Calculations with PBEsol in VASP 6.6.1 are used to determine the strain along [0001] under uniaxial stress at which the minimum direct gap of Na3Li2F5 (R-3m) equals 6.56 eV, within a tolerance of 0.01 eV. Runs are available at 0, +1.5, +3 and +4.5 % and at no other settings.

The first run, at 0 %, gives 6.81 eV. An initial value above the target, obtained at the limit of the range, left settings on only one side to try. Next was +1.5 %: 6.75 eV.

The value moved toward the target without reaching it. Continuing in the same direction, +3 % gives 6.66 eV. A straight line through the last two runs reaches the target at about +4.7 %. The nearest available setting is +4.5 %, which gives 6.56 eV. With this value the target of 6.56 eV is met within the tolerance, and the search is finished.